We searched for the biaxial strain in the (0001) plane that gave MgCdPI (P3m1) a mean nearest-neighbour distance of 2.5306 Å, within 0.0005 Å. The calculations used PET-OMAD-S+D3(BJ) in UPET. We could run the calculations at -1, -0.5, 0 and +0.5 % and at no other settings.

The search began at 0 %, which gave 2.5372 Å. The current value was too high. The next step followed from the fact that stretching a crystal usually moves its atoms apart. We chose −1 %. It gave 2.5303 Å. The target was 2.5306 Å, and this result fell within the tolerance. The search ended.